**The Young's modulus across crystals of space group Pmn2_1 and a match to the target**

To find which of 8 crystals of space group Pmn2_1 has a Young's modulus within 6.00 GPa of 164.00 GPa, I calculated the candidates in turn with SevenNet-0+D3(BJ), using SevenNet 0.13.0. Earlier calculations give the mean nearest-neighbour distance for each candidate, as follows:

```json
[
  {"candidate": "Bi2S2ICl", "mean nearest-neighbour distance (Å)": 2.7716},
  {"candidate": "AlAuSe2", "mean nearest-neighbour distance (Å)": 2.4413},
  {"candidate": "GePbO4", "mean nearest-neighbour distance (Å)": 1.9820},
  {"candidate": "Sb2SeSI2", "mean nearest-neighbour distance (Å)": 2.7697},
  {"candidate": "MgZnSe2", "mean nearest-neighbour distance (Å)": 2.4848},
  {"candidate": "BiSbS2I2", "mean nearest-neighbour distance (Å)": 2.7775},
  {"candidate": "Sb4Se5S", "mean nearest-neighbour distance (Å)": 2.6858},
  {"candidate": "ZrGeO4", "mean nearest-neighbour distance (Å)": 1.9560}
]
```

For crystals of space group Pmn2_1, previous results suggest that a larger mean nearest-neighbour distance tends to mean a lower Young's modulus, and I picked candidates accordingly.

The first candidate was BiSbS2I2. Its Young's modulus is 23.90 GPa. Too low. Next I took GePbO4, whose mean nearest-neighbour distance is smaller (1.9820 Å), and got 162.72 GPa. So this is the crystal I was looking for, and I stopped after two runs.